## Searching among crystals that contain tantalum for a chosen density

We look for a crystal with a density of 8.6 g/cm³, within 0.3 g/cm³, among 12 crystals that contain tantalum. Each candidate is calculated separately with PBEsol, using Quantum ESPRESSO 7.5. Each candidate's mean atomic mass, which is already available, is given in the table below.

| candidate | structure | mean atomic mass (u) |
|---|---|---|
| Ta3W2MoN6 | P3 | 90.9 |
| Ta2Pt6Si | P-6 | 173.4 |
| TiTaN2 | P-6m2 | 64.2 |
| TaRu | P4/mmm | 141.0 |
| Ta2Nb3P5 | P-6m2 | 79.5 |
| Ta2Rh | I4/mcm | 154.9 |
| LiTaO3 | cubic perovskite | 47.2 |
| Ti3Ta3Al2C4 | P-3m1 | 65.7 |
| ScTaFeRu | P4mm | 95.7 |
| Ta5NbN6 | R3 | 90.1 |
| Ta2VN3 | P-6m2 | 75.8 |
| LaTaO4 | P2_1/c | 64.0 |

In earlier results for crystals that contain tantalum, candidates with a higher mean atomic mass have mostly had a higher density. This is used here to narrow the choice.

We begin with Ta2VN3, for which the calculation gives 12.7 g/cm³. As the result exceeds the target, we turn to a crystal with a lower mean atomic mass, namely LiTaO3 (47.2 u), which yields 6.5 g/cm³. Joining the last two results with a straight line points to a mean atomic mass of about 56.9 u. Among those still untried, LaTaO4 (64.0 u) is nearest, and its result is 7.9 g/cm³. A straight line through the last two results puts the target at a mean atomic mass of about 72.4 u. Of the crystals left, Ti3Ta3Al2C4 comes nearest (65.7 u), and it gives 8.6 g/cm³. This crystal is therefore the one that was looked for, and the search ends here.